# Which of the crystals of space group Pna2_1 has the wanted maximum zone-centre phonon frequency without LO shift

The task is to find a crystal with a maximum zone-centre phonon frequency without LO shift of 259.7 cm⁻¹, within 20.0 cm⁻¹, among 9 crystals of space group Pna2_1. Each candidate is calculated separately with PET-OMat-S in UPET. The following table gives the volume per atom of the candidates. The values come from earlier calculations.

```
candidate,volume per atom (Å³)
VWC,11.809
CdP2,23.982
MgGeAs2,25.648
MgSiAs2,24.203
CdAs2,28.663
MgSiN2,10.853
TiWC,12.641
CdSb2,37.487
GaCuO2,12.305
```

Among crystals of space group Pna2_1, a larger volume per atom has in earlier results mostly gone together with a lower maximum zone-centre phonon frequency without LO shift. The search draws on this tendency.

The first candidate is MgSiAs2. Its maximum zone-centre phonon frequency without LO shift comes out as 391.2 cm⁻¹. The result exceeds the target. We therefore turn to CdAs2, whose volume per atom of 28.663 Å³ is larger. Its value is 247.2 cm⁻¹. The tolerance is satisfied. The search ends with this crystal.